Searching point defects in crystals that contain germanium for a target maximum gap near the Fermi level

Which of 16 point defects in crystals that contain germanium has a maximum gap near the Fermi level of 1.50 eV, within 0.09 eV? The maximum gap near the Fermi level is calculated with PBEsol in GPAW 26.7.0, one candidate at a time.

The distance to the site's neighbours of every candidate is known from earlier calculations:

```
candidate   crystal structure                                                             defect  mean distance to neighbours (Å)
SiGeO4                   P2_1                                          N-doped, cell of 24 atoms                            1.784
Cs2GeF6                 Fm-3m                                         Sn-doped, cell of 36 atoms                            1.980
Si5Ge                    Pmma                                          P-doped, cell of 48 atoms                            2.369
Si9Ge                     R3m                                         Sb-doped, cell of 40 atoms                            2.556
TiGeO3                      –                                  Bi-doped, sheet, cell of 30 atoms                            2.085
Si2Ge3SnN8                 Pm                                                           11.1% Al                            1.890
SiGe                     R-3m  C-doped, −1% biaxial strain in the (0001) plane, cell of 28 atoms                            2.017
Si2GeN4                   R3m                                          C-doped, cell of 28 atoms                            1.930
Ge3N4                   Fd-3m                                         Sn-doped, cell of 28 atoms                            2.110
Si2GeSnO8                Immm                                         Ta-doped, cell of 48 atoms                            1.988
GePbTeS                   R3m                                         Bi-doped, cell of 28 atoms                            2.798
GeS2                        –                                                      25% Ga, sheet                            2.291
ZnGeO3                    R-3                                         In-doped, cell of 40 atoms                            2.132
Si4Ge5Sn                   Cm                                         Ga-doped, cell of 30 atoms                            2.449
Ge2TeSe                     –                                                    12.5% Li, sheet                            2.738
SiGeS4                    I-4                                         As-doped, cell of 30 atoms                            2.396
```

Within point defects in crystals that contain germanium, earlier results indicate that the maximum gap near the Fermi level is mostly smaller where the distance to the site's neighbours is larger. This guides which candidate comes next.

The first candidate is As-doped SiGeS4, with a maximum gap near the Fermi level of 0.85 eV. This is too low, so the next candidate has a smaller distance to the site's neighbours: P-doped Si5Ge, at 2.369 Å. It gives 0.35 eV. For P-doped Si5Ge, the result moved away from the target. The distance to the site's neighbours is only a rough guide, and another candidate comes next. A smaller distance to the site's neighbours should raise the result, so In-doped ZnGeO3 (2.132 Å) follows and gives 2.05 eV. The last two results, joined by a straight line, place the target at a distance to the site's neighbours of about 2.209 Å. GeS2 with 25% Ga, at 2.291 Å, is nearest and gives 1.44 eV. This crystal fits the target, and no further candidates are needed.